Which share of Al replaced by Cu brings the density of TiAl (P4/mmm) to 6.300 g/cm³, give or take 0.200 g/cm³? The calculations below, done with PBEsol in VASP, settle it. Keep in mind that calculations could only be done for 0, 25, 50, 75 and 100 %.

I began at 50 % and got 5.275 g/cm³. Since the value is too low and a single point gives no direction, I tried 0 % next, which gives 3.938 g/cm³. The last two results, joined by a straight line, hit the target at roughly 88 %. So next is 100 %, giving 6.769 g/cm³. From a linear estimate through the last two runs, the target should be near 83 %. The closest available setting, 75 %, gives 5.977 g/cm³. Since 75 % and 100 % are adjacent settings and their results straddle 6.300 g/cm³ without either landing within tolerance, there is nothing more to try. The nearest is 75 %, giving 5.977 g/cm³. Drawing a straight line between the two gives about 85 %.